**Finding a target formation energy within crystals that contain zinc**

I look among 16 crystals that contain zinc for one with a formation energy of −3.0858 eV/atom within 0.1000 eV/atom, calculating each candidate in turn with MACE-MPA-0 in MACE. The mean nearest-neighbour distance of each candidate is known from earlier calculations and is listed below.

| candidate | mean nearest-neighbour distance (Å) |
|---|---|
| ZnSnAsP (P-4) | 2.476 |
| Zn5HgSe3S3 (P3m1) | 2.428 |
| ZnPbO2 (P3_121) | 2.086 |
| ZnSiO3 (R3c) | 1.840 |
| GdZnPO (R-3m) | 2.356 |
| Zn2Al7 (P-31m) | 2.830 |
| Mn2ZnFeC (P4/mmm) | 2.074 |
| HfZn3 (I4/mmm) | 2.780 |
| Hf4ZnAl6Ag (C2/m) | 2.759 |
| Mg3Zn4CdSe8 (Pm) | 2.529 |
| Ca8ZnCdO10 (R-3m) | 2.378 |
| MgZn4S5 (Imm2) | 2.367 |
| ZnCd2SeS2 (I-4m2) | 2.502 |
| Ti6ZnAlC2 (P4/mmm) | 2.238 |
| Sc2ZnO4 (R3m) | 2.051 |
| Ca8ZnCuO10 (R-3m) | 2.348 |

I chose candidates with this in mind: among crystals that contain zinc, earlier results show that the formation energy is mostly higher where the mean nearest-neighbour distance is larger.

I start with Ca8ZnCuO10, whose formation energy comes out at −2.6376 eV/atom.

Too high, so next comes Ti6ZnAlC2 with a smaller mean nearest-neighbour distance of 2.238 Å, giving −0.5574 eV/atom.

Contrary to the rule of thumb, Ti6ZnAlC2 took the value further from the target. The mean nearest-neighbour distance clearly does not decide everything, and I go on. To bring the value down, I pick Sc2ZnO4, with a smaller mean nearest-neighbour distance (2.051 Å), and get −3.0312 eV/atom.

It matches the target of −3.0858 eV/atom, so the search ends with this crystal.